# Searching crystals of space group P-4m2 that contain phosphorus for a target band gap

Among 10 crystals of space group P-4m2 that contain phosphorus, one with a band gap of 0.6 eV (tolerance 0.1 eV) is wanted. Candidates are calculated singly with rSCAN in GPAW. All calculations start from structures relaxed with PBEsol.

The mean atomic mass of each candidate is already known:

```
candidate	mean atomic mass (u)
Ga3InP4	56
Ga2AsP	61
AlInP2	51
Al2AsP	40
Al4AsP3	34
In2AsP	84
Al3InP4	40
AlGaIn2P4	56
Al2Ga3InP6	47
GaInP2	62
```

Among crystals of space group P-4m2 that contain phosphorus, a higher mean atomic mass has mostly gone with a smaller band gap in earlier results. The search uses this to pick candidates. First, Al4AsP3 is calculated, giving a band gap of 1.7 eV. Above the target, so the search turns to a higher mean atomic mass. GaInP2, at 62 u, yields 1.4 eV. The result is above the target. We move to a higher mean atomic mass and try In2AsP (84 u), which gives 0.5 eV. It is the crystal that was looked for, found after three runs.